At which strain along [001] under uniaxial stress does the mean nearest-neighbour distance of GeSe (Pnma) reach 2.5725 Å, within 0.0006 Å? Calculations with rev-vdW-DF2 in VASP answer this. Calculations are available only at -4.5, -3, -1.5 and 0 %.

First run: -3 %, with 2.5759 Å. The value so far is too high. Since stretching a crystal usually moves its atoms apart, the next setting is -4.5 %, which gives 2.5724 Å. The result is within the tolerance, so the search stops here, after two runs. Interpolated between runs, 2.5725 Å corresponds to about -4.46 %.